At which biaxial strain in the (100) plane does the volume per atom of YSc2N3 (C2/m) reach 13.134 Å³, within 0.030 Å³? Calculations with r2SCAN in VASP 6.6.1 are used to answer this. Calculations are available at 0, +1, +2 and +3 % and at no other settings.

At 0 %, the starting point, the result is 12.537 Å³. It is known that stretching a crystal usually gives it more volume. Given a value that is too low, the search turns to +2 %, where the result is 12.928 Å³.

The linear estimate from the last two runs is about +3.1 %, and the nearest available setting, +3 %, yields 13.123 Å³. That is close enough to the target of 13.134 Å³, so no further run is needed.